The question is this. At which pressure does the band gap of BaSrZr2O6 (R3m) reach 4.05 eV, within 0.01 eV? Calculations with r2SCAN in the unnamed code will answer it. Runs are possible at 0, 5, 10, 15 and 20 GPa, and at no other setting.

The first run, at 0 GPa, gives 3.83 eV.
The value from the first run is too low. That run used the outermost setting, so nothing lies further in that direction. We therefore turn to 5 GPa, and obtain 3.89 eV.
The last two runs define a straight line. It meets the target at roughly 18.3 GPa. The closest setting available is 20 GPa, with a result of 4.05 eV.
This lies within the tolerance of the target, so the search ends.